Among 11 films that contain nitrogen, a crystal with an electron affinity of 3.39 eV is sought, within a tolerance of 0.08 eV. Each candidate is calculated in turn, with PBE+D3 in VASP 6.6.1. Structural relaxation was carried out separately, with PBEsol, before the present calculations. The band gap of each candidate is known from earlier calculations and is listed below.

| candidate | crystal structure | film | band gap (eV) |
|---|---|---|---|
| Si2GeN4(010) | P2_1/m | 4.4 Å | 0.671 |
| Al2B2PN3(010) | Cm | 6.7 Å | 1.682 |
| AlGaPN(11-20) | P3m1 | 8.7 Å | 0.839 |
| AlGaInN3(100) | P2_1 | 14.7 Å | 1.472 |
| MgGeN2(100) | Pna2_1 | 5.5 Å | 1.546 |
| Ge2SiN4(010) | P2_1/m | 7.6 Å | 0.973 |
| GaAlN2(11-20) | P3m1 | 7.9 Å | 2.152 |
| MgSiN2(11-20) | R3m | 9.2 Å | 1.569 |
| AlN(10-10) | wurtzite | 10.8 Å | 2.644 |
| Li3N(10-10) | P6/mmm | 12.5 Å | 0.932 |
| Ga2AsN(11-20) | R3m | 7.1 Å | 0.528 |

Previous results for films that contain nitrogen point to an opposing tendency, namely that a larger band gap mostly accompanies a smaller electron affinity. This informs the choice.

The search began with MgSiN2(11-20). Its electron affinity came out as 3.10 eV. As the value is too low, the search moved to a smaller band gap, choosing AlGaInN3(100) (1.472 eV). The calculation gave 4.03 eV. As the value is too high, the search moved to a larger band gap, choosing MgGeN2(100) (1.546 eV). The calculation gave 3.35 eV. The result matches the target of 3.39 eV, so this is the crystal that was looked for. The search took three runs.